The question here is which of 12 crystals that contain tellurium has a Young's modulus of 126.40 GPa, within 4.00 GPa. The Young's modulus is calculated with PET-MAD-S 1.6 in UPET 0.3.1, one candidate at a time. We already have the volume per atom of every candidate from earlier calculations. These values are:

| candidate | volume per atom (Å³) |
|---|---|
| MgHg2Te2Se (P3m1) | 32.8 |
| Zn3BeCd4Te8 (Pm) | 30.9 |
| Zn2Hg3Te4Se (Imm2) | 31.4 |
| Cd6TeSe2S3 (P4/mmm) | 22.5 |
| Cd5Te4Se (I-4) | 33.9 |
| Be6TeS5 (Cm) | 15.6 |
| PdPtTe4 (P2_1/c) | 25.0 |
| V3GeTe5Se (Fmm2) | 21.0 |
| Mg3Hg3Te4Se2 (P3m1) | 32.2 |
| MgZnCd6Hg2Te10 (Pm) | 34.4 |
| Cu2HgGeTe4 (Aem2) | 29.1 |
| PdTe2 (Pa-3) | 25.3 |

In earlier results for crystals that contain tellurium, the Young's modulus was mostly lower when the volume per atom was larger. The next candidate is chosen with this in mind.

The search begins with PdPtTe4, and the result is 34.01 GPa. The value lies below the target. The next candidate, Be6TeS5, has a smaller volume per atom of 15.6 Å³ and yields 149.82 GPa. Since the result exceeds the target, the next choice is V3GeTe5Se, whose volume per atom of 21.0 Å³ is larger. It yields 126.81 GPa. This is the crystal we were looking for, and the search ends here.